### Using strain along [11-20] under uniaxial stress to adjust the Fermi velocity of NbB2 (P6/mmm)

For NbB2 (P6/mmm), the Fermi velocity depends on the strain along [11-20] under uniaxial stress. We look for the setting that gives 8.480 ×10⁵ m/s, within 0.006 ×10⁵ m/s, using r2SCAN in the unnamed code. Runs can only be made at -2, -1, 0, +1 and +2 %.

Our first run is at 0 %. It yields 8.421 ×10⁵ m/s. The result is too low, but one point alone does not show the direction. A second run at −2 % gives 8.482 ×10⁵ m/s. The run at −2 % gives 8.482 ×10⁵ m/s, which is close enough to 8.480 ×10⁵ m/s. The search ends after two runs. An interpolation between the runs puts the exact value of 8.480 ×10⁵ m/s at about −1.93 %.